## Maximum zone-centre phonon frequency without LO shift of crystals that contain indium: screening for a target value

Target: maximum zone-centre phonon frequency without LO shift of 186.07 cm⁻¹, within 20.00 cm⁻¹, among 13 crystals that contain indium. Method SevenNet-l3i5, program SevenNet, one candidate per run. From earlier calculations, the bulk modulus is available for every candidate. These values are tabulated below.

```
candidate             bulk modulus (GPa)
Ga3In2Sb5 (C2)                        31
AlInCdO4 (Imma)                      147
In2CdSnO6 (P-6m2)                    112
AlInFe2Co4 (P4/nmm)                  199
InAg9SnSb (P4mm)                      77
Al3InSb2As2 (Pmm2)                    53
ScZn4InO7 (P6_3/mmc)                 136
Sc2InN3 (P-3m1)                      180
AlIn3Bi4 (P-43m)                      33
AlIn2B2P5 (Cm)                        86
LiInO (P4/mmm)                        85
GaIn5N6 (R3)                         132
Al2GaInSbP3 (P1)                      62
```

Among crystals that contain indium, earlier results indicate that a higher bulk modulus mostly goes with a higher maximum zone-centre phonon frequency without LO shift. The choice of candidates was guided by this.

Starting with Al3InSb2As2, a maximum zone-centre phonon frequency without LO shift of 328.98 cm⁻¹ is obtained.

The value exceeds the target. A lower bulk modulus is chosen, that of Ga3In2Sb5 (31 GPa), giving 181.34 cm⁻¹.

This result meets the target of 186.07 cm⁻¹, so the crystal sought has been found, after two runs.